Goal: a density of 6.90 g/cm³ for Cu2O (Pn-3m), within 0.03 g/cm³, by tuning the pressure. Calculations: PBEsol in VASP. Runs are possible at 0, 4, 8, 12 and 16 GPa and at no other setting.

The first run, at 0 GPa, gives 6.27 g/cm³.

So far the result is too low. I know that pressure raises the density, so the next setting to try was 4 GPa. It gave 6.45 g/cm³.

The last step went the right way but not far enough, so I went further, to 8 GPa. It gives 6.62 g/cm³.

The linear estimate from the last two runs is about 14.6 GPa. I used 16 GPa, the closest setting, and got 6.91 g/cm³.

Close enough to 6.90 g/cm³. Search done.